## Thickness of a film with (100) faces as a means of setting the work function of Si3GeC2 (I-4m2)

For Si3GeC2 (I-4m2), we seek the thickness of a film with (100) faces that brings the work function to 4.54 eV, allowing a deviation of 0.01 eV. The values come from GPAW calculations with PBEsol. Calculations are available at 4.9, 6.5, 8.1 and 9.8 Å and at no other settings.

At 9.8 Å, the starting point, the result is 4.43 eV. The first run was placed at one end of the range of settings, and its result came out too low. Only settings on one side are left to try, so the search moves to 8.1 Å, which gives 4.51 eV.

Since the value moved towards the target without getting there, 6.5 Å, further in the same direction, is tried next and gives 4.54 eV. The target of 4.54 eV is thereby met within the tolerance, after three runs in all.